This memo tracks a search through 13 crystals of space group I-42d for a maximum zone-centre phonon frequency without LO shift of 466.33 cm⁻¹, within 30.00 cm⁻¹. Each candidate is run separately with r2SCAN+D3(BJ) in the unnamed code.

For each candidate, the volume per atom from earlier calculations is listed below.

```
candidate,volume per atom (Å³)
SiS2,21.612
ZnGeP2,19.598
GaCuSe2,21.454
GeSe2,27.030
AlCuS2,18.078
CuPN2,9.447
SiO2,14.472
AgGaS2,21.166
MgGeP2,21.730
CuBSe2,16.634
CuBS2,13.852
AuBS2,15.779
SiSe2,25.503
```

Earlier results for crystals of space group I-42d show that a larger volume per atom mostly goes with a lower maximum zone-centre phonon frequency without LO shift. We use that to guide the choice.

First up is SiS2, with a maximum zone-centre phonon frequency without LO shift of 552.84 cm⁻¹. Too high. Next is SiSe2, whose volume per atom is larger at 25.503 Å³, and it gives 452.39 cm⁻¹. So this is the one, and the search ends here.